This section traces a search for the biaxial strain in the (100) plane at which the band gap of CaZrCu2S4 (Pc) equals 0.68 eV, within 0.01 eV, based on PBEsol calculations performed in GPAW. It should be kept in mind that the calculations were restricted to 0, +1.2, +2.4 and +3.6 %.

Starting at 0 %, the result is 0.80 eV. A value that is too high at the very end of the range leaves only one direction open. The search accordingly moves to +1.2 %, where the result is 0.75 eV. A linear estimate from the last two results places the target near +2.9 %. We therefore run at +2.4 %, the closest available setting, and obtain 0.69 eV. With the result now inside the tolerance, the search ends. It required three runs in all.